## Searching crystals of space group P-3m1 that contain arsenic for a wanted density

The search runs over 10 crystals of space group P-3m1 that contain arsenic. The target density is 10.464 g/cm³, within 0.200 g/cm³. One candidate at a time gets a PBE+D3(BJ) calculation in GPAW.

The mean atomic mass is available for all candidates. Here are the values:

| candidate | mean atomic mass (u) |
|---|---|
| AlB2As3 | 46 |
| As2TeC2 | 60 |
| PtAs2 | 115 |
| B2SbAs3 | 61 |
| TaAsCl | 97 |
| AlBAs2 | 47 |
| BaMg2As2 | 67 |
| WAsBr | 113 |
| TaAsBr | 112 |
| AsSe | 77 |

Earlier results give us a hint for crystals of space group P-3m1 that contain arsenic. Those with a higher mean atomic mass mostly have a higher density as well. We let this guide the choice. We calculate B2SbAs3 first and get 5.839 g/cm³. Too low. We move to PtAs2, whose mean atomic mass is higher at 115 u. That gives 10.561 g/cm³. That is close enough to the target. This crystal is the one, and it took two runs to find.